We want the share of Al replaced by In at which Al (fcc) has a mean nearest-neighbour distance of 3.2257 Å, give or take 0.0200 Å, and find it with PBEsol in VASP 6.6.1. Only the settings 0, 25, 50, 75 and 100 % are available for runs.

The first run, at 100 %, gives 3.3095 Å. With the first run at the end of the available range and its result too high, the search can only move one way. Next is 50 %, which gives 3.0664 Å. A straight line through the last two runs reaches the target at about 83 %. The nearest available setting is 75 %, which gives 3.2164 Å. This meets the target of 3.2257 Å within the tolerance, so no further runs are needed.

The runs mentioned on this page are tabulated below in the sequence they were done.

```
share replaced (%)  mean nearest-neighbour distance (Å)
100                                              3.3095
50                                               3.0664
75                                               3.2164
```